# Pressure needed to reach a target lattice parameter b in Zn3AsP (Cmme)

For Zn3AsP (Cmme), the question is which pressure gives a lattice parameter b of 8.1294 Å, within 0.0100 Å. Calculations with PBEsol, run in GPAW, are used to answer it. Calculations are available only at the following settings: 0, 4, 8 and 16 GPa.

The first run, at 16 GPa, gives 7.9814 Å. The value so far is too low. Since pressure usually shortens the lattice parameters, the next setting to try is 4 GPa, which gives 8.1330 Å. The value is within the tolerance, which completes the search after two runs. If one interpolates between the calculated points, 8.1294 Å itself would be reached near 4.28 GPa.